Among 11 crystals that contain mercury, we look for one whose effective electron mass lies within 0.010 mₑ of 0.150 mₑ. The calculations use SIESTA at the LDA level, one candidate at a time. Earlier calculations give the following values of band gap for the candidates.

| candidate | band gap (eV) |
|---|---|
| Cd2HgF6 (C2/m) | 2.14 |
| ZnHgPI (Pmm2) | 1.30 |
| Zn5HgTe6 (Pm) | 0.78 |
| Cd2HgF6 (Immm) | 2.06 |
| Mg5HgTe3S3 (P3m1) | 0.42 |
| HgSO4 (F-43m) | 2.20 |
| ZnHg2PbTe4 (R3m) | 0.50 |
| ZnCdHgTe3 (P3m1) | 0.37 |
| Mg3BeHg3S7 (R3m) | 0.66 |
| BeCd2HgSe4 (Pmm2) | 0.46 |
| ZnCd2HgS4 (Pc) | 0.82 |

The search draws on a trend seen in earlier results for crystals that contain mercury, where a larger band gap mostly comes with a larger effective electron mass. The first candidate is Cd2HgF6 (C2/m), with a calculated effective electron mass of 0.343 mₑ. Since the value is too high, ZnCd2HgS4 is tried next because of its smaller band gap of 0.82 eV. Its result is 0.094 mₑ. The last two results, joined by a straight line, indicate a band gap of around 1.12 eV. The closest candidate still available is ZnHgPI (1.30 eV). Its result is 0.152 mₑ. The value is close enough to 0.150 mₑ, so this is the crystal required.